## Finding a crystal with a target band gap among crystals of three elements

Candidate by candidate, r2SCAN calculations in GPAW 26.7.0 test 12 crystals of three elements for a band gap within 0.050 eV of 2.963 eV. The structures come from an earlier relaxation with r2SCAN+D3(BJ).

For each candidate, the table lists the mean atomic mass, which is known beforehand.

```
candidate,mean atomic mass (u)
HfSnS4 (P3m1),70.91
TaSnSe4 (P-3m1),102.59
In2TeSe (P-6m2),109.05
HfSnCl8 (P2),58.08
Al2TeSe (P-3m1),65.13
PtSnS4 (C2/m),73.67
ZrSnSe4 (P-3m1),87.64
Ga3In5Se8 (P3m1),88.44
ZrPt3S8 (P-3m1),77.75
GeSeS (P3m1),61.22
TiSnSe4 (P-3m1),80.41
WMoS4 (P-6m2),68.01
```

The search draws on a trend in earlier results for crystals of three elements. Those with a higher mean atomic mass mostly show a smaller band gap.

We begin with HfSnS4, which gives 1.497 eV. Since the value lies below the target, we choose HfSnCl8 for its lower mean atomic mass, 58.08 u. Its result is 2.930 eV. With that, the search finds its crystal and ends.